A band gap of 0.6 eV, within 0.1 eV, is sought among 10 crystals of space group Pmc2_1. For this purpose, the candidates are calculated individually with SIESTA 5.4.2 at the PBEsol level. The mean nearest-neighbour distance of each candidate, known from earlier calculations, is listed in the following table.

```
candidate	mean nearest-neighbour distance (Å)
CoNiSi2	2.26
ZnCdSnO4	2.11
CoNiSiGe	2.29
Ni2SiGe	2.30
Co2SiGe	2.29
ZnCdSiO4	1.91
ZnCdGeO4	2.00
Pd2SiGe	2.47
LiInSnO4	2.08
LiHS	1.75
```

Among crystals of space group Pmc2_1, earlier results indicate that the band gap is mostly smaller where the mean nearest-neighbour distance is larger. This trend was used in selecting candidates.

1. The calculation for LiHS, chosen as the first candidate, gives 3.2 eV.
2. Since the value is too high, the search moves to a larger mean nearest-neighbour distance. For Co2SiGe, with 2.29 Å, 0.0 eV is obtained.
3. A linear estimate from the two most recent results points to a mean nearest-neighbour distance of about 2.19 Å. The nearest remaining candidate is CoNiSi2, with 2.26 Å, for which 0.0 eV is obtained.
4. With the result below the target, ZnCdSnO4 is selected next for its smaller mean nearest-neighbour distance of 2.11 Å. This yields 0.6 eV.

As this value lies within the tolerance of the target, the search among the crystals was concluded with this candidate.